# Determination of the thickness of a film with (100) faces at which Ga2InAs3 (I-4m2) attains a prescribed ionisation energy

This problem asks for the thickness of a film with (100) faces that brings the ionisation energy of Ga2InAs3 (I-4m2) to 4.873 eV, within 0.007 eV. Each run is a PBE calculation in VASP. The settings for which runs can be made are limited to 4.2, 6.2, 8.3 and 10.4 Å. Values between or beyond these cannot be calculated.

The search begins at 6.2 Å, where the result is 4.886 eV. As the value exceeds the target and one point gives no direction, a second calculation is carried out at 4.2 Å. It yields 5.077 eV. The result moved away from the target. The next run is therefore made at 8.3 Å, on the other side, and gives 4.869 eV. This lies within the tolerance of the target value, and no further runs are needed.